Searching crystals of three elements for a target band gap

We search 12 crystals of three elements for one with a band gap of 8.22 eV, within 0.10 eV. Each candidate is calculated in turn with HSE06+D3(BJ) in the unnamed plane-wave code. The structures used here come from an earlier relaxation with PBE.

Below, each candidate is shown with its mean atomic mass, which is known beforehand.

| candidate | structure | mean atomic mass (u) |
|---|---|---|
| Hf3TiSe8 | Pmm2 | 101.3 |
| Si4SnC5 | P3m1 | 29.1 |
| GaInO3 | P6_3/mmc | 46.5 |
| Ti2Si3C5 | P3m1 | 24.0 |
| Al5GaP6 | P31m | 32.5 |
| AlInAs2 | P-4m2 | 72.9 |
| Hf3TiS8 | Pmm2 | 70.0 |
| Zr3SiO8 | Pmm2 | 35.8 |
| Na4LiF5 | I4/mmm | 19.4 |
| BaVS3 | P6_3/mmc | 56.9 |
| Hf2Si3C5 | P3m1 | 50.1 |
| AlCuO2 | P6_3/mmc | 30.6 |

For crystals of three elements, earlier results suggest that as the mean atomic mass rises, the band gap tends to fall. That helps in choosing which candidate to try. We start with Hf2Si3C5, which gives 1.66 eV. The result is below the target. Next is Na4LiF5, with a lower mean atomic mass of 19.4 u, which gives 8.24 eV. The search ends here, since this crystal is the one sought.